The task is to find, among 11 crystals of three elements, a crystal whose formation energy is -0.5437 eV/atom to within 0.0200 eV/atom. The formation energy is computed with PBEsol+SOC in the unnamed plane-wave code, one crystal after another.

From earlier calculations we have the following values of mean nearest-neighbour distance for the candidates.

```
candidate,structure,mean nearest-neighbour distance (Å)
KMgBi,P4/nmm,3.2078
CuSbSe2,R-3m,2.6799
GaAuTe2,I-42d,2.6652
MgSiSe3,R-3,2.4938
MgCuBi,half-Heusler,2.7480
AlAuTe2,I-42d,2.6581
GaInAs2,P3m1,2.5013
MgHgBi,half-Heusler,3.0055
Hf3CN2,P-3m1,2.2519
CsMgBi,P4/nmm,3.2817
InAuTe2,I-42d,2.7338
```

In earlier work on crystals of three elements, crystals with a larger mean nearest-neighbour distance mostly had a higher formation energy. We rely on this trend, within crystals of three elements, to pick the next candidate.

1. For CuSbSe2, the first crystal we calculate, the formation energy is -0.1190 eV/atom.
2. The value exceeds the target. Next is Hf3CN2, with a smaller mean nearest-neighbour distance, namely 2.2519 Å. The calculation gives -1.6222 eV/atom.
3. Drawing a straight line through the last two results, we expect the target at a mean nearest-neighbour distance of roughly 2.5590 Å. We take GaInAs2 (2.5013 Å) and obtain -0.2182 eV/atom.
4. A straight line through the last two results puts the target at a mean nearest-neighbour distance of about 2.4435 Å. Of the crystals left, MgSiSe3 comes nearest (2.4938 Å), and it gives -0.6385 eV/atom.

At this point the search has to stop. We were aiming for -0.5437 eV/atom, and the rule we followed, together with what the calculations gave, narrows the mean nearest-neighbour distance to between 2.4938 Å and 2.5013 Å. No untried candidate sits in that interval. Of all four runs, the one for MgSiSe3 came nearest, at -0.6385 eV/atom.